Screening crystals of space group I4mm that contain copper for a chosen elastic constant C33

Among 10 crystals of space group I4mm that contain copper, we look for one whose elastic constant C33 equals 90 GPa to within 6 GPa. The elastic constant C33 is calculated with PBEsol in the unnamed plane-wave code, one candidate after another. Each candidate's formation energy is already available from earlier calculations, and the table below sets these values out.

| candidate | formation energy (eV/atom) |
|---|---|
| ZrHfCu | -0.1503 |
| KNa2CuO2 | -1.1111 |
| TiAlCu | -0.3030 |
| InNiCu | -0.0138 |
| AlCoCu | -0.2164 |
| AlNiCu | -0.3544 |
| NiCuSn | -0.0537 |
| BaCuSn3 | -0.4585 |
| BaAl3Cu | -0.2293 |
| ZrTaCu | 0.0319 |

Earlier results for crystals of space group I4mm that contain copper show that those with a higher formation energy mostly have a higher elastic constant C33, and this guides our choice among the candidates.

For the first candidate, NiCuSn, the elastic constant C33 comes to 238 GPa. As the last result is too high, we pick KNa2CuO2, whose formation energy of -1.1111 eV/atom is lower, and find 51 GPa. Since the value is too low, the search turns to a higher formation energy, choosing BaCuSn3 (-0.4585 eV/atom). It gives 90 GPa. The result lies close enough to the target of 90 GPa, and this crystal is therefore the one sought.